This search concerns Si3Ge7 (R3m): which biaxial strain in the (11-20) plane gives a volume per atom of 21.65 Å³, within 0.03 Å³? Each run is a Tersoff calculation in LAMMPS. Only the settings -0.5, 0, +0.5 and +1 % are available, so the search is limited to these values.

We start at 0 % and get 21.80 Å³. The current value is too high. From physics, stretching a crystal usually gives it more volume. That points us to −0.5 %, and the run gives 21.64 Å³. The result matches the target within the tolerance, so we stop here.